## Screening of crystals of space group I-42m for a target mean nearest-neighbour distance

Among 15 crystals of space group I-42m, a crystal with a mean nearest-neighbour distance of 1.9686 Å, within 0.0300 Å, is sought. Candidates are calculated one after the other with AM05 in SIESTA. For all candidates, the mean atomic mass is known in advance. The values are given in the following table.

\begin{tabular}{lr}
\hline
candidate & mean atomic mass (u) \\
\hline
Cu2HgGeS4 & 66 \\
InCd2AgSe4 & 95 \\
AlCd2CuTe4 & 103 \\
Al2GaAsN4 & 32 \\
CdCu2SnSe4 & 84 \\
AlCd2AgTe4 & 109 \\
Cu3SbSe4 & 79 \\
TiCu2HgTe4 & 111 \\
AlCd2AuTe4 & 120 \\
Al3GaTe4 & 83 \\
MgZn3O4 & 36 \\
GaIn3Te4 & 116 \\
Rb2ScInSe4 & 81 \\
Cu2HgSnSe4 & 95 \\
Cu2HgSiTe4 & 108 \\
\hline
\end{tabular}

Earlier results for crystals of space group I-42m show that those with a higher mean atomic mass mostly have a larger mean nearest-neighbour distance. This trend is used to guide the choice of candidates.

A first calculation was made for AlCd2CuTe4, giving 2.6502 Å. Since the result was too high, MgZn3O4 was chosen next for its lower mean atomic mass of 36 u. A value of 1.9786 Å was obtained. The result matches the target, 1.9686 Å, and this crystal is accepted. The search is completed after two runs.